**Identifying a crystal with a specified formation energy among crystals that contain copper**

The formation energy of 14 crystals that contain copper is calculated one candidate after another with MACE-MPA-0 in MACE 0.3.16, until one is within 0.07 eV/atom of -1.76 eV/atom. Values of the mean nearest-neighbour distance from earlier calculations are available for the candidates and are summarised below.

```
candidate     structure  mean nearest-neighbour distance (Å)
Al4CuIr            I422                               2.5749
BaCaCu2O4          Amm2                               2.0563
InCuPt2          P4/mmm                               2.7895
CuAu2Sn         Heusler                               2.8708
ZnCuSO             Pmmm                               2.1232
SrCaCu3O5          Imm2                               2.0649
Cu4Hg2GeSnS8       Amm2                               2.3573
CuSbTe2O8            Pm                               1.9314
SrLaCuO4           Cmcm                               2.1252
In2NiCu            P2/m                               2.6420
Fe3Cu5             P4mm                               2.5360
Cu2AgPt            P4mm                               2.6094
Al3CuPt4           P3m1                               2.5478
Al3Cu3Ir2         P-6m2                               2.4859
```

Among crystals that contain copper, a larger mean nearest-neighbour distance has mostly gone together with a higher formation energy in earlier results, and the choice was made accordingly. The first calculation is for SrCaCu3O5 and gives -1.59 eV/atom. Since the value is too high, the next candidate should have a smaller mean nearest-neighbour distance. BaCaCu2O4 (2.0563 Å) is chosen and gives -1.77 eV/atom. Since the result agrees with -1.76 eV/atom, this crystal is the one that was looked for.